We ask at which pressure the density of BaZrAg2Te4 (Cmm2) reaches 5.75 g/cm³, within 0.06 g/cm³, and answer this with PBE calculations in GPAW. Runs are available at 0, 1, 2 and 4 GPa and at no other settings.

Beginning at 1 GPa, we find 5.86 g/cm³. The value so far is too high. Since pressure raises the density, the next run moved to 0 GPa, which gave 5.58 g/cm³. Between 0 GPa and 1 GPa, two neighbouring settings, the result passes through 5.75 g/cm³, yet neither run is within the tolerance. We therefore report 1 GPa as the closest, at 5.86 g/cm³, and note that linear interpolation gives about 0.6 GPa.